Tuning the band gap of GaAlN2 (P3m1) by pressure

The band gap of GaAlN2 (P3m1) is to reach 4.72 eV, within 0.03 eV, by choice of the pressure. Runs use GLLB-SC in GPAW. Before these calculations, each structure was relaxed with PBEsol. The available settings are limited to 0, 3, 6, 9 and 12 GPa.

The search starts at 0 GPa, with a result of 4.58 eV.
The result of the first run, made at an end of the range, is too low. Only settings on one side are left, and 3 GPa comes next, giving 4.72 eV.
This meets the target within the tolerance. The search ends after two runs.